### Strain along [100] under uniaxial stress required for a given maximum atomic spin moment of Mn2Bi2Se2O3 (I4/mmm)

For Mn2Bi2Se2O3 (I4/mmm), the strain along [100] under uniaxial stress is varied until the maximum atomic spin moment equals 3.695 μB within 0.006 μB. Each run uses LDA in VASP. The geometries had been relaxed with PBE before the present calculations. The available settings are restricted to 0, +1, +2 and +3 %.

At 0 %, the first calculation yields 3.597 μB. Because the starting setting lies at the edge of the range and its result is too low, the remaining settings all lie on one side. Of these, +1 % is run next and yields 3.638 μB.

A straight line through the last two runs reaches the target at about +2.4 %. The nearest available setting is +2 %, which gives 3.677 μB. The previous step went the right way but fell short. At +3 %, further along, the result is 3.708 μB. The target of 3.695 μB lies between the results for +2 % and +3 %, two neighbouring settings, but neither result is within the tolerance. The search ends without a match. The closest result is 3.708 μB, from +3 %. A straight line between the two results reaches 3.695 μB at about +2.6 %.